The question here is which of 12 crystals that contain hafnium reaches a maximum zone-centre phonon frequency without LO shift of 235.06 cm⁻¹, within 20.00 cm⁻¹. Candidates are calculated one after the other with optB88-vdW, using CP2K. Previous calculations provide the bulk modulus of each candidate. They are summarised in the table below.

| candidate | structure | bulk modulus (GPa) |
|---|---|---|
| ZrHfCN | P3m1 | 242 |
| HfSnSe4 | P-3m1 | 33 |
| HfSnS4 | P-3m1 | 39 |
| HfTe2 | CdI2 type | 28 |
| Hf3SeS5 | R3 | 41 |
| HfTiS4 | P-3m1 | 42 |
| HfPtS4 | P2/m | 40 |
| Hf3Te5Se | R3 | 29 |
| HfSiGe | Fdd2 | 116 |
| HfSn3SeS7 | Pm | 34 |
| Hf2CN4 | P-3m1 | 175 |
| HfC | rock salt | 241 |

Earlier results for crystals that contain hafnium show that those with a higher bulk modulus mostly have a higher maximum zone-centre phonon frequency without LO shift. This guides the choice of candidates.

For the first candidate, ZrHfCN, the calculation gives 695.39 cm⁻¹. To bring the result down, the search picks a crystal with a lower bulk modulus: HfSiGe (116 GPa). It gives 317.20 cm⁻¹. The last result is too high, so a crystal with a lower bulk modulus is next: HfTiS4, whose bulk modulus is 42 GPa. It gives 350.81 cm⁻¹. HfTiS4 did not follow the rule of thumb: its result lies further from the target. The bulk modulus is therefore not all that matters. The search goes on. To bring the result down, the search picks a crystal with a lower bulk modulus: HfTe2 (28 GPa). It gives 164.90 cm⁻¹. By a linear estimate from the last two results, the target corresponds to a bulk modulus near 33 GPa. The closest remaining candidate is HfSnSe4 (33 GPa), which yields 245.49 cm⁻¹. This crystal meets the target of 235.06 cm⁻¹, which ends the search.